Calculations with PBEsol in VASP 6.6.1 locate the pressure that brings the density of Ag (P6_3/mmc) to 10.95 g/cm³, within 0.03 g/cm³. The runs are restricted to 0, 2.5, 5 and 7.5 GPa.

Initially, at 0 GPa, the value is 10.75 g/cm³. With the current value too low, the search moves to 5 GPa, because pressure raises the density. This setting gives 11.17 g/cm³. A linear estimate places the target at about 2.4 GPa. The run at the nearest setting, 2.5 GPa, yields 10.96 g/cm³. This meets the target within the tolerance and concludes the search.